### Matching a required band gap within a set of crystals of space group R3

Let us find, among 9 crystals of space group R3, one whose band gap is 3.42 eV within 0.10 eV. We calculate the candidates one by one with r2SCAN+rVV10 in VASP. All crystal structures were first relaxed with PBEsol, and the calculations were then done on those structures. Each candidate's mean atomic mass is known in advance and listed here.

<table>
<tr><th>candidate</th><th>mean atomic mass (u)</th></tr>
<tr><td>Al4GaIn3O12</td><td>36</td></tr>
<tr><td>HfCdCuSnO6</td><td>57</td></tr>
<tr><td>Co3PtSi4</td><td>61</td></tr>
<tr><td>Si3Ge3N8</td><td>30</td></tr>
<tr><td>Hf3Ge3N8</td><td>62</td></tr>
<tr><td>Ta3MoO6</td><td>73</td></tr>
<tr><td>Hf2CdCuO6</td><td>63</td></tr>
<tr><td>ScAl3O6</td><td>22</td></tr>
<tr><td>MgCdSn2O6</td><td>47</td></tr>
</table>

Among crystals of space group R3, a higher mean atomic mass has mostly gone with a smaller band gap in earlier results, which tells us where to look.

As a first try we take Hf3Ge3N8. The calculated band gap is 1.59 eV. Being below the target, the result points to a lower mean atomic mass. For HfCdCuSnO6 (mean atomic mass 57 u), the calculation gave 0.00 eV. Contrary to what we expected, HfCdCuSnO6 is further from the target. Clearly, more than the mean atomic mass matters. Since the result is too low, Si3Ge3N8 comes next. Its mean atomic mass of 30 u is lower. The calculation gives 3.50 eV. So this crystal is the one we were looking for.